Problem: at which share of Se replaced by S does the formation energy of Cd4TeSe3 (Cm) reach -0.501 eV/atom, to within 0.001 eV/atom? We answer this with PBEsol calculations in VASP. Keep in mind that calculations are available only at 0, 33.3, 66.7 and 100 %, so the answer has to be one of these settings.

A first run at 66.7 % gives -0.516 eV/atom. The result falls short of the target. A second point is needed to see the trend, and at 33.3 % we find -0.506 eV/atom. We moved in the right direction but fell short, so the next run is at 0 %, further on. It gives -0.501 eV/atom. That is close enough to the target of -0.501 eV/atom, and the search ends after three runs.